# Which biaxial strain in the (001) plane gives Si2GeO6 (C2) the wanted band gap

Here is how I found the biaxial strain in the (001) plane at which Si2GeO6 (C2) has a band gap of 7.206 eV, to within 0.004 eV. All runs were done with PBE0@PBE in GPAW. The crystal structures themselves had been relaxed beforehand with PBE. I should add that I can only run the calculations at -0.75, 0, +0.75 and +1.5 % and at nothing in between.

The first run, at -0.75 %, gave 7.296 eV. With the first run at the very end of the range and its value too high, there was just one direction left to go. 0 % came next and gave 7.269 eV. A straight line through the last two runs reaches the target at about +1.75 %, and the nearest setting available is +1.5 %, which gave 7.209 eV. Since this lies within the tolerance, the search was complete after three runs.